We look for a mean nearest-neighbour distance of 2.538 Å, within 0.030 Å, among 14 crystals of four elements. Each candidate is calculated separately. The method is PET-OMat-S, the program UPET.

Each candidate's mean atomic mass is known in advance. It is listed below.

```
candidate     structure  mean atomic mass (u)
Ti2Al9Ni2Cu2       P3m1                  38.9
MnCoNi2B2            Cm                  42.1
LuScGaAu          F-43m                 121.7
Al4NiPdO8         F-43m                  28.6
Mg3Cd2TeS4          R3m                  55.4
Al2InBAs4          P3m1                  59.9
Nb2BiAsS4         P-3m1                  74.7
TiTa8AlC6         P-6m2                  99.7
AlGaInN3             Cm                  42.3
ZnIn2Te2Se2        Fmm2                 101.2
TaMnAlRh          F-43m                  91.4
LiSbSeS              Pm                  59.9
La2TiZnO6        P4/mmm                  48.7
NiPdSiGe         P2_1/m                  66.5
```

Among crystals of four elements, a higher mean atomic mass mostly goes with a larger mean nearest-neighbour distance. Earlier results show this. It guides our choice. We begin with NiPdSiGe and obtain 2.367 Å. This lies below the target. So we move to a higher mean atomic mass. Nb2BiAsS4 has 74.7 u and gives 2.549 Å. This is the crystal we want. It took two runs to find it.